Search over strain along [010] under uniaxial stress for Si5Ge6Sn (Pmm2). Goal: volume per atom 23.859 Å³ ± 0.010 Å³. Each run uses GFN1-xTB in tblite. The available settings are limited to -1.5, -0.75, 0, +0.75 and +1.5 %.

First run, at 0 %: 23.785 Å³. The last result was too low. Given that stretching a crystal usually gives it more volume, +1.5 % is chosen next. It yields 23.931 Å³. From a straight line through the two latest results, the target is expected near +0.76 %. At +0.75 %, the nearest setting available, the result is 23.860 Å³. This meets the target of 23.859 Å³ within tolerance, so no further runs are needed.